Search over pressure for SiO2 (P3_221). Target band gap: 8.35 eV within 0.04 eV. Each run is an HSE06 calculation in VASP. Geometry relaxation was done separately, using r2SCAN. The choice is limited to 0, 4, 8 and 12 GPa. Runs at other settings are not possible.

Starting point: 0 GPa. Result: 7.81 eV. Run one was at an extreme setting. The value was below the target. Only one direction is left to search. 8 GPa was tried next. Result: 8.35 eV. This is within the tolerance. The search ends here.